We have 13 films with (11-20) faces. We want one with a surface energy of 0.804 J/m², give or take 0.070 J/m². Each candidate is calculated separately with PBEsol in VASP 6.6.1. For each candidate, the mean nearest-neighbour distance has been calculated before. These values are collected below.

```
candidate         crystal structure    film  mean nearest-neighbour distance (Å)
MgZnCd2S4(11-20)               P3m1  10.0 Å                                2.392
Pb5TeSe4(11-20)                R-3m   6.5 Å                                2.895
InAuTe2(11-20)                 P3m1   9.1 Å                                2.727
Nb2CS(11-20)               P6_3/mmc   8.2 Å                                2.234
MgZn3O4(11-20)                  R3m   8.1 Å                                1.918
HfTiN2(11-20)                 P-6m2   7.6 Å                                2.063
MgTe(11-20)                wurtzite  11.4 Å                                2.748
La2Ni2I(11-20)                P-6m2   4.1 Å                                2.641
AlGaSbP(11-20)                 P3m1   8.2 Å                                2.416
Al6Ni(11-20)                   R-3m   7.0 Å                                2.597
AlBN2(11-20)                    R3m   4.3 Å                                1.574
Al2GaInP4(11-20)               P3m1   5.9 Å                                2.356
Al5As4P(11-20)                  R3m   8.0 Å                                2.409
```

Here is a useful pattern from earlier results. Among films with (11-20) faces, the surface energy is mostly lower when the mean nearest-neighbour distance is larger. This guides the search. Let us begin with MgZnCd2S4(11-20). Its surface energy is 0.415 J/m². This falls short of the target. Next we look for a smaller mean nearest-neighbour distance. We take Nb2CS(11-20), whose mean nearest-neighbour distance is 2.234 Å. It yields 2.207 J/m². A straight line through the last two results puts the target at a mean nearest-neighbour distance of about 2.358 Å. Of the remaining candidates, Al2GaInP4(11-20) comes nearest (2.356 Å), and it gives 0.809 J/m². So this crystal matches the target of 0.804 J/m². We can stop the search now.